**Crystals of space group P3m1 selected by Drude plasma energy**

Which of 10 crystals of space group P3m1 has a Drude plasma energy of 4.80 eV, to within 0.10 eV? The Drude plasma energy is obtained candidate by candidate from PBE calculations in VASP.

From earlier calculations, the candidates have the following values of Fermi velocity.

```
candidate  mean Fermi velocity (×10⁵ m/s)
CuAuSnBi                              7.8
V2AlCu                                2.3
Fe2NiCu                               3.2
NbSiC2                                2.9
TiCrC                                 1.8
TaWC                                  6.6
AlMoN2                                2.3
Co2NiIr                               2.6
CdAg2Au                              11.0
CuAgIrMo                              5.7
```

Earlier calculations on crystals of space group P3m1 indicate that Fermi velocity and Drude plasma energy mostly rise together: a higher Fermi velocity usually accompanies a higher Drude plasma energy. The candidates are chosen accordingly.

Calculated first, CuAuSnBi has a Drude plasma energy of 7.23 eV. As the result exceeds the target, the next candidate has a lower Fermi velocity. This is Fe2NiCu, at 3.2 ×10⁵ m/s, which gives 5.49 eV. Since the result is too high, TiCrC is chosen next for its lower Fermi velocity (1.8 ×10⁵ m/s). Its calculation yields 2.64 eV. Following a straight line through the two most recent results leads to a Fermi velocity near 2.9 ×10⁵ m/s. The next candidate is therefore NbSiC2, at 2.9 ×10⁵ m/s, giving 3.95 eV. The search ended without a match. The results so far and the rule that guided the search place the wanted crystal at a Fermi velocity between 2.9 ×10⁵ m/s and 3.2 ×10⁵ m/s, but none of the untried candidates lies in that range. The closest result was that of Fe2NiCu, at 5.49 eV.